The share of In replaced by Ga at which the lattice parameter a of In4Sb3P (Cm) comes to 14.73 Å, within 0.05 Å, is sought. Calculations were performed with PBEsol in VASP 6.6.1. No settings other than 0, 25, 50, 75 and 100 % were considered in the calculations.

At 100 %, the first run yields 13.92 Å. A value that was too low was obtained in the first run, which used one of the two extreme settings. The remaining candidates all lay on one side, and 75 % was taken next. The result was 14.25 Å. A linear estimate through the last two results gives about 39 %. The closest available setting, 50 %, is used next and yields 14.46 Å. By a linear estimate from the last two runs, the target lies at about 18 %. The run is made at the nearest available setting, 25 %, and gives 14.70 Å. The deviation from the target is within the tolerance. The search was therefore closed.